This search concerns NiCu2Se3 (P-6m2). We want its change in volume per atom to come to -3.3 %, within 0.2 %, by choosing the pressure. Each setting is calculated with SevenNet-l3i5 in SevenNet. The calculations can be done only at 1.5, 3, 4.5 and 6 GPa.

At 6 GPa, the first run gives -6.1 %. The first run was made at an extreme setting. Its result was too low. That leaves only the settings on one side. The next choice is 3 GPa, which gives -3.4 %. This result matches -3.3 % within the tolerance. So the search is complete.